The question was which of 9 crystals that contain titanium has an electronic permittivity of 3.827, within 0.100. We calculated the electronic permittivity for one candidate at a time with PBE in VASP 6.6.1.

Values of band gap for all candidates were available from earlier calculations:

```
candidate           band gap (eV)
TiSiO4 (I4_1md)              1.56
TiSiO4 (Pmma)                3.28
BaTiB2O6 (R-3)               2.45
Mg2TiSnO6 (P4mm)             2.48
SrTiSnPbO6 (F-43m)           2.89
HfTiGe2O8 (Immm)             1.42
TiO2 (P3_121)                3.33
ZrTiGe2O6 (P4mm)             1.69
TiO2 (C222_1)                3.26
```

Among crystals that contain titanium, a larger band gap had mostly gone with a lower electronic permittivity in earlier results, and we chose candidates accordingly. First calculated was HfTiGe2O8, with an electronic permittivity of 5.347. Too high. The next candidate, Mg2TiSnO6, had a larger band gap of 2.48 eV and came out at 3.851. That matched the target of 3.827, and no further crystals were checked.